We used VASP with PBEsol to work out which biaxial strain in the (001) plane gave Mg2GeO4 (I-42d) a strain normal to the plane of -2.15 %, allowing 0.30 % either way. Only the settings -3, -1.5, +1.5 and +3 % are admissible for the calculations.

We started at +1.5 % and got -1.39 %. Since a crystal that is stretched in a plane usually gets thinner across it, and our value was too high, we went to +3 % next. It came out at -2.85 %. We ran out of settings without a match. The neighbouring settings +1.5 % and +3 % bracketed -2.15 %, yet both results missed the tolerance. Of the two, +3 % came closest, at -2.85 %. Drawing a straight line between them put the target at roughly +2.3 %.